Using LAK in VASP, I calculate the reflectance at 589 nm of one candidate at a time until one of 8 crystals of three elements reaches 18.2 %, within 0.6 %.

From earlier calculations I already know the minimum direct gap of each candidate:

```
candidate                  minimum direct gap (eV)
CdGeP2 (I-42d)                                1.41
Mg2PN3 (Cmc2_1)                               5.43
SrTiO3 (cubic perovskite)                     2.82
CuInS2 (P-4m2)                                0.49
W3MoO12 (I4mm)                                0.75
YCuS2 (P-4m2)                                 2.02
MgSiO3 (Cmcm)                                 6.19
MgGeP2 (I-42d)                                2.23
```

Among crystals of three elements, a larger minimum direct gap mostly goes with a lower reflectance at 589 nm, as earlier results show. This tells me which candidate to try.

First I calculate W3MoO12, which gives 23.7 %. To bring the value down, I go to a crystal with a larger minimum direct gap: YCuS2 (2.02 eV). It gives 24.5 %. The result for YCuS2 moved away from the target, against the rule of thumb, so the minimum direct gap is not all that counts. I carry on with the search. Since the value is too high, I choose a crystal with a larger minimum direct gap, namely SrTiO3 at 2.82 eV. Its result is 17.9 %. With this crystal I have found the one with 18.2 %, after three runs in all.